Which of 10 crystals that contain nitrogen has a Debye temperature of 744.9 K, within 20.0 K? The Debye temperature is calculated with MACE-MPA-0 in MACE 0.3.16, one candidate at a time. The volume per atom of each candidate, taken from earlier calculations, is listed below.

| candidate | volume per atom (Å³) |
|---|---|
| CdCN2 (R-3m) | 13.75 |
| Sc4InN5 (I4/m) | 11.70 |
| VMo2N3 (Cmc2_1) | 9.65 |
| HfTiNbN3 (Imm2) | 10.82 |
| MgGeN2 (P3m1) | 12.50 |
| In4As3N (P-43m) | 25.41 |
| ZrNbN (P3m1) | 14.77 |
| Sc2AlN3 (P-3m1) | 10.51 |
| ZrHfTi2N4 (Pmmm) | 10.95 |
| Ge3Sn3N8 (Imm2) | 11.85 |

The selection was guided by earlier results for crystals that contain nitrogen, according to which those with a larger volume per atom mostly have a lower Debye temperature.

1. MgGeN2 is calculated first: 577.1 K.
2. The value falls short of the target. A smaller volume per atom is chosen, that of Sc2AlN3 (10.51 Å³), giving 878.6 K.
3. By the linear estimate, the volume per atom should be about 11.39 Å³. Nearest among the remaining crystals: Sc4InN5, 11.70 Å³, giving 750.4 K.

This crystal is the one sought, and the search ends here.